The question was at which biaxial strain in the (001) plane the strain normal to the plane of Ga2SbAs (P-4m2) reached -1.3 %, within 0.2 %. It was answered with LDA calculations in CP2K. Runs were available for -2.4, -1.2, +1.2 and +2.4 %, and only for these.

Starting at -2.4 %, the calculation returned 2.1 %.

It is known that a crystal that is stretched in a plane usually gets thinner across it. With the value too high, +1.2 % was chosen next and gave -1.2 %.

The search ended here, since the result was within the tolerance.